Here 10 crystals of three elements are screened for an effective electron mass of 0.19 mₑ, with a tolerance of 0.02 mₑ, by calculating one candidate after the other with LDA (VWN) in FLEUR MaX-R8.1. The geometries used here come from an earlier relaxation with PBEsol. The table below lists the minimum direct gap for each candidate, taken from earlier calculations.

| candidate | structure | minimum direct gap (eV) |
|---|---|---|
| CsKBr2 | P-3m1 | 4.0 |
| Na2Li3F5 | I4/mmm | 6.7 |
| BaTiO3 | cubic perovskite | 1.8 |
| Mg3Se2S | P3m1 | 2.4 |
| Zr3Ge3N8 | R-3m | 1.4 |
| CaZn2P2 | P-3m1 | 0.9 |
| YAlO3 | Imma | 4.3 |
| Al3SbAs2 | P3m1 | 0.6 |
| ZnCd2F6 | P-3m1 | 3.3 |
| K2PdF6 | Fm-3m | 2.1 |

Since earlier results for crystals of three elements show that a larger minimum direct gap mostly comes with a larger effective electron mass, that relation is used to decide which candidate to try. The search begins with Na2Li3F5, for which the effective electron mass is 0.80 mₑ. As the result lies above the target, the search continues with CsKBr2, where the minimum direct gap is smaller at 4.0 eV, and obtains 0.36 mₑ. A straight line through the last two results puts the target at a minimum direct gap of about 3.0 eV. Of the remaining candidates, ZnCd2F6 comes closest at 3.3 eV, and it gives 0.37 mₑ. This is a step away from the target for ZnCd2F6, which the rule of thumb did not predict, so the minimum direct gap is not the whole story. The search continues with the remaining candidates. Being too high, this calls for a candidate with a minimum direct gap that is smaller. Mg3Se2S, at 2.4 eV, gives 0.20 mₑ. This is the one we were after, which ends the search after four runs.